## The biaxial strain in the (001) plane that gives Cd2SeS (P-4m2) a chosen strain normal to the plane

Calculations with PBEsol, run in VASP, were used to find the biaxial strain in the (001) plane that brings the strain normal to the plane of Cd2SeS (P-4m2) to 2.267 %, allowing a deviation of 0.400 %. Calculations for this entry are available only at -3, -1.5, +1.5 and +3 %.

At -3 %, the starting point, the calculation yields 4.274 %. The value so far is too high, and since a crystal that is stretched in a plane usually gets thinner across it, the next setting to try is +1.5 %, which gives -2.242 %. A linear estimate from the last two results puts the target near -1.6 %, so the next run is at -1.5 %, the closest setting available, and gives 2.161 %. This result lies within the tolerance, and the search ends.